A crystal is sought among 12 crystals that contain zirconium whose volume per atom lies within 0.5 Å³ of 23.1 Å³. The candidates are calculated in turn with rev-vdW-DF2, run in VASP. The mean atomic mass of each candidate is already known and listed below.

<table>
<tr><th>candidate</th><th>structure</th><th>mean atomic mass (u)</th></tr>
<tr><td>ZrTi2Se3S3</td><td>P3m1</td><td>57.8</td></tr>
<tr><td>ZrSe2</td><td>R-3m</td><td>83.1</td></tr>
<tr><td>Zr2TiSe4S2</td><td>P-3m1</td><td>67.8</td></tr>
<tr><td>ZrMoTe4</td><td>P2/m</td><td>116.3</td></tr>
<tr><td>ZrSi4Ge2C3</td><td>P3m1</td><td>38.5</td></tr>
<tr><td>ZrCrSe4</td><td>P2/m</td><td>76.5</td></tr>
<tr><td>Zr2W2TeSe7</td><td>P3m1</td><td>102.5</td></tr>
<tr><td>ZrI2</td><td>Pmn2_1</td><td>115.0</td></tr>
<tr><td>Zr3NbC4</td><td>Pm-3m</td><td>51.8</td></tr>
<tr><td>ZrNbVS6</td><td>P3m1</td><td>47.5</td></tr>
<tr><td>ZrCu</td><td>P4/nmm</td><td>77.4</td></tr>
<tr><td>Zr2HfVS8</td><td>P3m1</td><td>55.7</td></tr>
</table>

Among crystals that contain zirconium, earlier results show a common trend: the higher the mean atomic mass, the larger the volume per atom, in most cases. This trend directs the search. The search begins with Zr3NbC4, and the result is 12.4 Å³. The result is below the target. The next candidate should have a higher mean atomic mass, and Zr2W2TeSe7 (mean atomic mass 102.5 u) gives 23.3 Å³. With a result this close to 23.1 Å³, this crystal is the one looked for, and the search is complete.